### Finding a crystal with a chosen shear modulus among crystals of space group P6/mmm

This search looks among 8 crystals of space group P6/mmm for one whose shear modulus is 56.9 GPa within 1.0 GPa, calculating candidates one by one with PBEsol in VASP 6.6.1.

Earlier calculations provide the formation energy for every candidate, as summarised below.

```
candidate  formation energy (eV/atom)
YZn5                          -0.3136
LaMg2Al3                      -0.1765
LiCu2                          0.0510
WS3                           -0.0611
WSe3                           0.2020
LiHgC12                       -0.0071
YCu5                          -0.1881
CaZn5                         -0.2301
```

Since earlier results for crystals of space group P6/mmm show a higher formation energy mostly accompanying a lower shear modulus, the search among them relied on this tendency.

1. We begin with WS3, which gives 41.6 GPa.
2. The value falls short of the target, so the next candidate has a lower formation energy. This is YZn5, with -0.3136 eV/atom, and it gives 58.5 GPa.
3. From the last two results, a linear estimate suggests a formation energy of about -0.2897 eV/atom. Among the remaining crystals, CaZn5 (-0.2301 eV/atom) lies nearest and gives 46.9 GPa.

Taken together, the results so far and the rule that guided the search place the wanted crystal at a formation energy between -0.3136 eV/atom and -0.2301 eV/atom, yet none of the candidates still untried falls in that interval. The closest result came from YZn5, at 58.5 GPa, and the search ends here after three runs.